### Finding a crystal with a chosen work function among sheets that contain tellurium

The aim is to find, among 8 sheets that contain tellurium, one with a work function of 5.094 eV within 0.040 eV. Candidates are calculated one at a time with r2SCAN+rVV10 in the unnamed plane-wave code. The mean nearest-neighbour distance of every candidate is known from previous calculations and is tabulated as follows.

```
candidate          form  mean nearest-neighbour distance (Å)
MnGeTe3        2 layers                                2.596
Ti2Te2C    single layer                                2.376
CrTe2      single layer                                2.706
ZrTiSnTe6  single layer                                2.837
Zr2TiTe6       2 layers                                2.836
Si2Te          3 layers                                2.417
ReWTeS3        2 layers                                2.434
Ge2Te3         2 layers                                2.612
```

Within sheets that contain tellurium, earlier data show that crystals with a larger mean nearest-neighbour distance mostly also have a larger work function. This is used to direct the search.

For the first candidate, Si2Te, the work function is found to be 4.140 eV.

This is too low, so a crystal with a larger mean nearest-neighbour distance is taken next: CrTe2, whose mean nearest-neighbour distance is 2.706 Å. It gives 5.572 eV.

By a linear estimate from the last two results, the target corresponds to a mean nearest-neighbour distance of about 2.610 Å. The nearest remaining candidate is Ge2Te3, at 2.612 Å. It gives 5.077 eV.

With 5.077 eV, Ge2Te3 meets the target of 5.094 eV. In all, three runs were made.